## Matching a wanted formation energy within a set of crystals of four elements

We want to find, among 14 crystals of four elements, a crystal whose formation energy is -0.61 eV/atom, allowing 0.10 eV/atom. The formation energy is calculated for one candidate after another with SevenNet-l3i5 in SevenNet.

The mean atomic mass is already known for each candidate, as listed below.

| candidate | structure | mean atomic mass (u) |
|---|---|---|
| ZrTiSn2O6 | P4/mmm | 47.3 |
| Hf2Ga2InN5 | R-3m | 68.1 |
| Bi2TeCl2O | P-4m2 | 105.4 |
| TiNbCN | R3m | 41.7 |
| TmAg2B2C | I4/mmm | 69.7 |
| BaTi2PbO6 | P4mm | 53.6 |
| Li2NbBiO6 | R3 | 41.2 |
| Al4CoNi2Pt | P4mm | 59.9 |
| In4PClO4 | C2/m | 59.0 |
| Sr2ZrPbO6 | Pmm2 | 57.0 |
| HfTaSnC | P3m1 | 122.5 |
| ZnHg2Te2Se | I-4m2 | 133.5 |
| Sc4Al3GaO12 | R3 | 26.1 |
| TaNb2CO2 | Cm | 68.5 |

In earlier results for crystals of four elements, the mean atomic mass and the formation energy mostly rise together: a higher mean atomic mass tends to come with a higher formation energy. This informs which candidate we take.

1. First we calculate Li2NbBiO6 and obtain -1.80 eV/atom.
2. The result falls short of the target. Next comes TmAg2B2C, with a higher mean atomic mass of 69.7 u, and it gives -0.04 eV/atom.
3. Treating the last two results as lying on a straight line, we expect the target near a mean atomic mass of 60.5 u. We take Al4CoNi2Pt, whose mean atomic mass of 59.9 u is closest, and get -0.74 eV/atom.
4. Since the value is too low, we pick a candidate with a higher mean atomic mass. That is Hf2Ga2InN5, at 68.1 u, which yields -0.67 eV/atom.

That matches the target of -0.61 eV/atom, so this crystal is the one sought.